Task: among 8 crystals of space group Cmcm, find one with a minimum direct gap of 3.71 eV, within 0.20 eV. Each candidate is calculated in turn with PBE0@PBE in GPAW 26.7.0. All structures had been relaxed with r2SCAN first. That is a different method from the one used here. The candidates and their known mean atomic mass are listed here.

```
candidate  mean atomic mass (u)
Si3Ge                      39.2
Al2SiO5                    20.3
BiPO4                      50.7
BiPS4                      61.4
Y2HfO5                     54.5
BiPSe4                     92.6
K2TeOF4                    37.2
MgHf2O5                    57.7
```

For crystals of space group Cmcm, those with a higher mean atomic mass mostly have a smaller minimum direct gap. This guides the choice.

We begin with Si3Ge and get 1.68 eV.

The value is too low. A lower mean atomic mass should help, so we try Al2SiO5 (20.3 u). It gives 8.40 eV.

Draw a straight line through the last two results. It meets the target at a mean atomic mass of about 33.5 u. So we try K2TeOF4, whose mean atomic mass is 37.2 u. It gives 7.40 eV.

Result: no crystal found. The runs so far and the search rule place the mean atomic mass between 37.2 u and 39.2 u. No untried candidate lies in that range. The closest value came from Si3Ge, with 1.68 eV.